Which of 13 crystals that contain aluminium has an elastic constant C11 of 208.80 GPa, within 10.00 GPa? This was determined by calculating the elastic constant C11 of one candidate at a time in VASP with PBE. The following table lists the previously calculated formation energy of each candidate.

| candidate | structure | formation energy (eV/atom) |
|---|---|---|
| ScAl3N4 | Pm-3m | -1.242 |
| ScAlN2 | P4/mmm | -1.385 |
| Al4As3P | P-43m | -0.518 |
| LiAl5S8 | F-43m | -1.120 |
| Sc2AlInN4 | P3m1 | -1.089 |
| Sc3AlO6 | R3 | -3.359 |
| LaYAl2O6 | P4/mmm | -3.256 |
| Al4GaAs4P | R3m | -0.481 |
| AlGaIn2S6 | P-6m2 | -0.588 |
| Nb3AlN4 | Pm-3m | -0.845 |
| AlGaIn2N4 | P-42m | -0.357 |
| ScAlO3 | R3m | -3.247 |
| Al2CoPt | P4/mmm | -0.759 |

Among crystals that contain aluminium, elastic constant C11 mostly falls as formation energy rises according to earlier results. This trend was used to pick the next candidate.

A first calculation for Al4GaAs4P yields 131.84 GPa. As the result is below the target, Sc2AlInN4 was chosen next for its lower formation energy (-1.089 eV/atom). This gives 226.13 GPa. A linear estimate from the last two results places the target near a formation energy of -0.977 eV/atom. The closest remaining candidate is Nb3AlN4, at -0.845 eV/atom, which gives 563.70 GPa. With Nb3AlN4, the value moved away from the target, which the rule of thumb did not predict. Formation energy therefore does not account for everything, and more candidates are tried. As the result is above the target, Al4As3P was chosen next for its higher formation energy (-0.518 eV/atom). This gives 109.19 GPa. The linear estimate based on the last two points gives a formation energy of about -0.590 eV/atom. Among the candidates not yet calculated, AlGaIn2S6 is closest at -0.588 eV/atom. It gives 107.91 GPa. Contrary to the rule of thumb, AlGaIn2S6 moved the result away from the target. Formation energy alone does not decide the outcome, and the search goes on. As the result is below the target, Al2CoPt was chosen next for its lower formation energy (-0.759 eV/atom). This gives 213.91 GPa. With the target of 208.80 GPa matched within tolerance, the search ends at this crystal after six runs.